At what share of Rb replaced by K does the density of Rb2NiO2 (I4/mmm) come to 3.53 g/cm³, within 0.05 g/cm³? To find out, we ran SevenNet-0+D3(BJ) calculations in SevenNet 0.13.0 at several settings. The calculations can only be carried out at 0, 25, 50, 75 and 100 %, so the answer has to come from among these settings.

A first run at 0 % comes out at 3.87 g/cm³. The first run used the setting at the very end of the range, and its result came out too high. That leaves only the settings on one side of it, so the next run used 50 %, which gave 3.39 g/cm³. Fitting a straight line through the two most recent results gives about 35 %, and the nearest setting, 25 %, yields 3.63 g/cm³. No available setting gives a result within the tolerance. The target, 3.53 g/cm³, falls between what 25 % and 50 % produce, and these two are neighbours in the range. Of them, 25 % comes closest at 3.63 g/cm³. Interpolating linearly between the two results puts the target at roughly 35 %.